Here we go through 8 crystals that contain tellurium, calculating the band gap of one at a time with r2SCAN in GPAW, until one reaches 0.897 eV within 0.040 eV.

The table below lists the formation energy of each candidate, taken from earlier calculations.

| candidate | structure | formation energy (eV/atom) |
|---|---|---|
| YGa3Te4 | I422 | -0.508 |
| Mg2GaCuTe4 | I-42m | -0.673 |
| CdCu2GeTe4 | I-4 | -0.225 |
| PtPb3TeSe3 | P4/mmm | -0.291 |
| Pb6TeSe3S2 | Cm | -0.586 |
| ZnHg3TeSe2S | Amm2 | -0.337 |
| Pt2Te3Se | Pm | -0.430 |
| Cd3Te2Se | P3m1 | -0.610 |

The choice is guided by a trend seen in earlier results for crystals that contain tellurium: a higher formation energy mostly means a smaller band gap. First we calculate Mg2GaCuTe4 and obtain 1.282 eV. The result is above the target. Next is Pb6TeSe3S2, with a higher formation energy of -0.586 eV/atom, which gives 0.656 eV. A straight line through the last two results puts the target at a formation energy of about -0.619 eV/atom. Of the crystals left, Cd3Te2Se comes nearest, at -0.610 eV/atom, and gives 0.711 eV. The search ends here without a match. Going by the results so far and the rule that guided the search, the crystal we want should have a formation energy between -0.673 eV/atom and -0.610 eV/atom, but none of the candidates we have not yet tried falls in that range. The closest result was that of Cd3Te2Se, at 0.711 eV.